Which of 12 films that contain phosphorus has an ionisation energy of 5.76 eV, within 0.05 eV? The ionisation energy is calculated with PBE in VASP 6.6.1, one candidate at a time.

The table lists the band gap for each candidate, taken from earlier calculations.

<table>
<tr><th>candidate</th><th>crystal structure</th><th>film</th><th>band gap (eV)</th></tr>
<tr><td>Al5B5P2N8(11-20)</td><td>–</td><td>7 Å, P at the surface</td><td>1.7</td></tr>
<tr><td>Al3GaAs3P(010)</td><td>Cm</td><td>4.0 Å</td><td>1.9</td></tr>
<tr><td>Ga2AsP(11-20)</td><td>P3m1</td><td>7.9 Å</td><td>1.6</td></tr>
<tr><td>AlGaInP3(010)</td><td>Cm</td><td>4.0 Å</td><td>2.0</td></tr>
<tr><td>In2AsP(110)</td><td>–</td><td>8 Å, As at the surface</td><td>1.1</td></tr>
<tr><td>Li3PSe4(100)</td><td>I-42m</td><td>14.9 Å</td><td>1.3</td></tr>
<tr><td>In4As2PN(010)</td><td>Cm</td><td>8.3 Å</td><td>0.8</td></tr>
<tr><td>In5AsP4(100)</td><td>I-4m2</td><td>6.4 Å</td><td>0.6</td></tr>
<tr><td>Al2Ga2PN3(110)</td><td>Fmm2</td><td>11.9 Å</td><td>0.9</td></tr>
<tr><td>Al3BP4(010)</td><td>Cm</td><td>9.3 Å</td><td>1.5</td></tr>
<tr><td>Al4GaAs2P3(100)</td><td>Imm2</td><td>4.0 Å</td><td>2.1</td></tr>
<tr><td>B6As2PN3(10-10)</td><td>P31m</td><td>8.9 Å</td><td>0.4</td></tr>
</table>

Earlier results for films that contain phosphorus show that a larger band gap mostly goes with a higher ionisation energy. This guides the choice.

For In5AsP4(100), the first candidate, the ionisation energy comes out as 5.10 eV. This is too low, so the next candidate has a larger band gap: Al3BP4(010), at 1.5 eV. It gives 5.47 eV. Since the result lies below the target, Al3GaAs3P(010) comes next, with a larger band gap of 1.9 eV. Its value is 5.62 eV. The value falls short of the target, which points to a larger band gap. Al4GaAs2P3(100), with 2.1 eV, gives 5.78 eV. With this result, the crystal sought is found after four runs.